The question is which of 13 crystals that contain potassium has a transverse speed of sound of 1.932 km/s, to within 0.080 km/s. To answer it, we calculate the transverse speed of sound candidate by candidate, using PET-OMat-S in UPET.

Each candidate's volume per atom is known from earlier calculations, as shown in this table:

```
candidate,structure,volume per atom (Å³)
KV2SbO8,R-3,16.82
K2PtF4,Fmmm,18.80
KPd2As2,P4/mmm,20.63
KTaSO2,P4mm,18.91
KNdMgHg,F-43m,31.19
RbKSr6,P-6m2,59.59
KNa2As,Heusler,25.82
KBiO3,cubic perovskite,15.79
K2SiF6,Fm-3m,15.65
KH,rock salt,23.17
KNbH3,cubic perovskite,13.35
K4NaAgCl6,Cmmm,29.29
K3ZnHg2Sb3,R32,35.42
```

We can use a trend seen in earlier results for crystals that contain potassium. Those with a larger volume per atom mostly have a lower transverse speed of sound, which tells us where to look.

1. First we calculate KV2SbO8 and get a transverse speed of sound of 2.764 km/s.
2. Too high. So we look for a larger volume per atom and choose KNdMgHg, at 31.19 Å³. Its result is 1.448 km/s.
3. If we draw a straight line through the last two results, the target falls at a volume per atom of about 25.90 Å³. The closest remaining candidate is KNa2As (25.82 Å³), which gives 2.061 km/s.
4. With a straight line through the last two results, the target should be at a volume per atom of about 26.95 Å³. Nearest to that among the rest is K4NaAgCl6, at 29.29 Å³, which gives 1.975 km/s.

This crystal meets the target of 1.932 km/s, so no more candidates need to be checked. In total the search took four runs.